Picking out one of the crystals that contain oxygen by its band gap

We're looking among 15 crystals that contain oxygen for one with a band gap of 3.8 eV, to within 0.2 eV. We work through them one by one, using LDA in GPAW 26.7.0. The geometries come from an earlier relaxation with PBE.

We start from the mean atomic mass of each candidate, which is already known:

```
candidate  structure  mean atomic mass (u)
Li2WGeO6         R-3                    37
ZrHf2TiO8      P-42m                    52
SnPbSO2         Amm2                    78
HfNb2O6         C222                    51
Li2NbBiO6         R3                    41
TaBiO4        Cmc2_1                    76
NaH2ClO         Cmcm                    15
MgHfO3        I4/mcm                    50
SnSiO4        C222_1                    35
BaZrAl2O6        R32                    38
Si3SnO8          P-4                    28
Rb2Sn2O3        R-3m                    65
KAuO2           Cmcm                    67
BaSn2PbO6     P4/mmm                    68
HfTiO4          Pmmm                    48
```

Here's a helpful pattern: among crystals that contain oxygen, the mean atomic mass and the band gap tend to move in opposite directions. A higher mean atomic mass mostly means a smaller band gap.

1. Our first calculation is for Li2WGeO6, and it gives 2.5 eV.
2. Since the result is below the target, we pick NaH2ClO with its lower mean atomic mass of 15 u. That gives 4.6 eV.
3. A straight line through the last two results puts the target at a mean atomic mass of about 23 u. The closest remaining candidate is Si3SnO8, at 28 u, and it gives 3.9 eV.

That's within the tolerance of the target, so we have found our crystal.